For ZnSiO3 (Imm2), the share of O replaced by N that gives a lattice parameter c of 5.9108 Å, within 0.0020 Å, is sought with PBEsol calculations in the unnamed code. Only the settings 0, 5.56, 8.33 and 16.67 % are available for runs.

A first calculation at 0 % yields 5.8619 Å. The first run used the extreme setting and gave a value that is too low, so only settings on one side remain. The next is 8.33 %, which gives 5.8872 Å.

A linear estimate from the last two runs puts the target near 16.1 %. The closest setting, 16.67 %, yields 5.9109 Å. That is close enough to 5.9108 Å, within tolerance, so no further run is made.